Out of 13 crystals that contain germanium, one is sought whose band gap equals 4.49 eV within 0.20 eV. The band gap is computed candidate by candidate with LDA in Quantum ESPRESSO 7.5. The geometries used here come from an earlier relaxation with HSE06. The mean atomic mass of each candidate needs no new calculation. It is given in the table below.

```
candidate,mean atomic mass (u)
CdAg2GeSe2S2 (Fmm2),77.9
Hf2SiGeO8 (I-4m2),48.8
ZnCu2GeS4 (I-42m),49.2
Ga2GeS (I-42d),61.0
HfGeO4 (I4_1/amd),52.5
SrGeO3 (cubic perovskite),41.6
SiGe (P-6m2),50.4
Sc2Ge2O7 (C2/m),31.6
SrGe2PbO6 (Fm-3m),53.6
ZnCu2GeS4 (Ama2),49.2
PbGeO3 (cubic perovskite),65.6
MgAg2GeSe2S2 (Fmm2),66.8
MgGeSb2 (I-42d),85.1
```

Among crystals that contain germanium, a higher mean atomic mass mostly goes with a smaller value of the band gap, according to earlier results. The search uses this relation.

First, SiGe is examined. Its band gap is 0.35 eV.

The result is below the target. Moving to a lower mean atomic mass leads to Sc2Ge2O7, whose mean atomic mass is 31.6 u. The calculation gives 4.36 eV.

This is the crystal that was looked for. No further candidate needs to be examined.